**Tuning the minimum direct gap of BN (wurtzite) by biaxial strain in the (10-10) plane**

The minimum direct gap of BN (wurtzite) is to reach 8.56 eV, within 0.03 eV, by a suitable choice of biaxial strain in the (10-10) plane. Calculations with r2SCAN in VASP find it. The search is restricted to -3.6, -2.4, -1.2 and 0 %, since no other settings can be run.

Run 1, at -3.6 %, gives 8.25 eV. Too low already at the end setting: this leaves only the settings on one side. Trying -1.2 % next gives 8.86 eV. A straight line through the last two runs reaches the target at about -2.4 %. The nearest available setting is -2.4 %, which gives 8.58 eV. Close enough to 8.56 eV, within the tolerance. Done.